### Biaxial strain in the (0001) plane needed for a chosen band gap in Ga8Se5S3 (P3m1)

The question is which biaxial strain in the (0001) plane gives Ga8Se5S3 (P3m1) a band gap of 1.24 eV, within 0.03 eV. It was answered by calculations with PBE+D3(BJ) in GPAW. Calculations are available only at the following settings: -4.5, -3, -1.5 and 0 %.

At 0 %, the starting point, the result is 0.87 eV. The first run sat at one end of the available settings and its value came out too low. That leaves only the settings on one side, so the next run uses −3 %, which gives 1.41 eV.

A straight-line estimate through the last two runs lands at about −2.1 %. Since −1.5 % is the nearest available setting, that was run next, giving 1.23 eV. That meets the target within the tolerance, which ends the search after three runs.